Zn2SiSnO6 (R3): biaxial strain in the (0001) plane for a specified band gap

The biaxial strain in the (0001) plane that brings the band gap of Zn2SiSnO6 (R3) to 3.78 eV ± 0.03 eV is sought, using HSE06@PBE in GPAW. Geometries come from an earlier relaxation with PBE. Runs are possible only at 0, +1, +2 and +3 %.

At 0 %, the result is 3.88 eV. The first run already used a setting at the end of the range, and its value came out too high. That leaves only the settings on one side of it, so the next run uses +1 %. It gives 3.71 eV. Look at 0 % and +1 %. No other setting lies between them. The target of 3.78 eV falls between their results. But both results miss the tolerance. So the search ends with +1 % as the closest, at 3.71 eV. Drawing a straight line between the two results gives about +0.6 %.